Calculations with MACE-MPA-0 in MACE 0.3.16 determine which strain along [010] under uniaxial stress brings the volume per atom of PdPt3Si4 (Amm2) to 14.315 Å³, within 0.007 Å³. Runs are possible only at the following settings: -1, 0, +1 and +2 %.

Run 1 is made at 0 %. Result: 14.358 Å³. With the result too high, the search turns to the side indicated by physics: stretching a crystal usually gives it more volume. Accordingly, -1 % is run next and returns 14.317 Å³. That lies within the tolerance, so no further run is needed. Total: two runs.